At which thickness of a film with (110) faces does the net spin moment per atom of AlFe (CsCl type) reach 0.566 μB, within 0.020 μB? Calculations with LDA in VASP 6.6.1 answer this. Structures were relaxed beforehand with PBEsol. The available settings are limited to 4, 6, 8 and 10.1 Å.

The first run, at 8 Å, gives 0.607 μB. Too high. With one run the direction is unknown, so a second run is made at 10.1 Å: 0.555 μB. That is close enough to the target, so the search stops here.